Selecting a crystal from films with (11-20) faces by its electron affinity

To find which of 8 films with (11-20) faces reaches an electron affinity of 3.6 eV within 0.1 eV, the candidates are calculated in turn with HSE06 in Quantum ESPRESSO. The crystal structures used here were relaxed beforehand with r2SCAN.

The table below lists the band gap of each candidate, taken from earlier calculations.

| candidate | crystal structure | film | band gap (eV) |
|---|---|---|---|
| AlBN2(11-20) | P3m1 | 5.7 Å | 3.52 |
| TiSi3C4(11-20) | P3m1 | 7.8 Å | 1.52 |
| Al2PN(11-20) | P3m1 | 5.2 Å | 2.30 |
| SrZrO2(11-20) | R3m | 5.5 Å | 0.30 |
| CaZn2P2(11-20) | P-3m1 | 8.0 Å | 2.01 |
| Al2O3(11-20) | R3m | 6.0 Å | 5.76 |
| YH2Cl(11-20) | P6/mmm | 15.2 Å | 1.93 |
| B2PN(11-20) | R3m | 7.2 Å | 1.16 |

In earlier results for films with (11-20) faces, the electron affinity mostly falls as the band gap rises, so that a larger band gap goes with a smaller electron affinity. The candidates are chosen accordingly.

The first crystal to be calculated is YH2Cl(11-20), and the result is 3.2 eV.

The last result falls short of the target, so B2PN(11-20) is calculated next, with a smaller band gap of 1.16 eV. It gives 4.4 eV.

The last two results, joined by a straight line, meet the target at a band gap of about 1.67 eV. Of the remaining crystals, TiSi3C4(11-20) (1.52 eV) is closest. It gives 3.6 eV.

That meets the target of 3.6 eV within the tolerance, and the search stops after three runs.